**Exercise: choosing among films with (110) faces by ionisation energy**

Among 10 films with (110) faces, we seek an ionisation energy of 4.844 eV, within 0.040 eV. Each trial is one revPBE calculation in GPAW. A separate method, PBE, was used to relax the structures first.

Below, band gap for each candidate, taken from earlier calculations.

\begin{tabular}{lrrr}
\hline
candidate & crystal structure & film & band gap (eV) \\
\hline
CuInS2(110) & I-42d & 7.9 Å & 0.700 \\
TiPtSi(110) & half-Heusler & 10.4 Å & 0.160 \\
GaSb(110) & zinc blende & 4.4 Å & 0.990 \\
GaCuS2(110) & I-42d & 7.6 Å & 1.386 \\
AlCuTe2(110) & I-42d & 6.5 Å & 0.400 \\
PbTe(110) & rock salt & 9.3 Å & 0.994 \\
GaP(110) & zinc blende & 15.6 Å & 1.250 \\
InAgS2(110) & I-42d & 8.4 Å & 1.237 \\
CdTe(110) & zinc blende & 9.4 Å & 1.537 \\
SiO2(110) & C222\_1 & 4.4 Å & 5.890 \\
\hline
\end{tabular}

Earlier results for films with (110) faces show that a larger band gap mostly goes with a higher ionisation energy. This guides the choice. The first candidate is InAgS2(110), with an ionisation energy of 5.749 eV. This is too high, so a crystal with a smaller band gap comes next: TiPtSi(110), with a band gap of 0.160 eV. It gives 4.059 eV. The last two results, on a straight line, meet the target at a band gap of about 0.660 eV. Nearest among those left: CuInS2(110), 0.700 eV, giving 4.992 eV. A straight line through the last two results puts the target at a band gap of about 0.614 eV. Of the crystals left, AlCuTe2(110) comes nearest (0.400 eV), and it gives 4.868 eV. AlCuTe2(110) meets the target with 4.868 eV, after four runs.